### Finding the share of Zn replaced by Mg that gives ZnO (zinc blende) a chosen bulk modulus

We seek the share of Zn replaced by Mg at which ZnO (zinc blende) has a bulk modulus of 122 GPa, to within 1 GPa, and we use PBE in VASP to find it. The calculations cover only the settings 0, 25, 50, 75 and 100 %.

We start the search at 0 %, which gives 129 GPa.

With the first run at the outermost setting and its value too high, all remaining settings lie on a single side. The calculation therefore continues with 50 %, which yields 122 GPa. This lies within the tolerance, and the search ends after two runs.